Using PBEsol in GPAW 26.7.0, we calculate the maximum zone-centre phonon frequency without LO shift of 9 crystals of space group Imm2 that contain sulfur one at a time until one reaches 305 cm⁻¹, within 10 cm⁻¹. The next table collects the volume per atom for each candidate, as found in earlier calculations.

| candidate | volume per atom (Å³) |
|---|---|
| ZnHg2Te2S | 28.957 |
| Zn2BeS3 | 17.438 |
| CdHg2Te2S | 31.070 |
| Mg3TeSeS | 26.998 |
| Cd2HgSe2S | 27.173 |
| Ti2SO | 12.162 |
| CsTlP2S6 | 26.762 |
| Cd2HgTe2S | 30.830 |
| TaNbCS | 13.166 |

The choice follows a trend seen in earlier results for crystals of space group Imm2 that contain sulfur. Those with a larger volume per atom mostly have a lower maximum zone-centre phonon frequency without LO shift. We begin the search with TaNbCS and obtain 569 cm⁻¹. That is too high, so we turn to a crystal with a larger volume per atom: Mg3TeSeS, with 26.998 Å³. It gives 328 cm⁻¹. Linear estimate: a volume per atom of about 28.318 Å³. Among the remaining crystals, ZnHg2Te2S (28.957 Å³) comes nearest, and its result is 232 cm⁻¹. We fit a straight line to the last two results and read off a volume per atom of about 27.467 Å³. Next is Cd2HgSe2S, whose volume per atom of 27.173 Å³ is closest. It gives 253 cm⁻¹. The four runs do not produce a match. We expect the wanted crystal to have a volume per atom between 26.998 Å³ and 27.173 Å³, based on the results so far and the guiding rule, yet no untried candidate falls between these values. The closest result remains 328 cm⁻¹, for Mg3TeSeS.